# TiN (rock salt): setting the lattice parameter a by share of Ti replaced by V

The question is which share of Ti replaced by V brings the lattice parameter a of TiN (rock salt) to 4.2429 Å, within 0.0070 Å. Calculations with r2SCAN in VASP answer it. The available settings are 0, 50, 75 and 100 %. No others can be run.

First setting: 100 %. Result: 4.1064 Å.

The first setting lay at the edge of the range. The resulting value was too low. The search could only continue in one direction. It continued with 75 %. The value there is 4.1402 Å.

The value improved but still misses the target. The search moves on to 50 % and gets 4.1743 Å.

Right direction, too small a step. The next setting is 0 %. It yields 4.2396 Å.

This is close enough to 4.2429 Å. The search is complete.

All runs appear below in the order in which they were made.

```
share replaced (%),a (Å)
100,4.1064
75,4.1402
50,4.1743
0,4.2396
```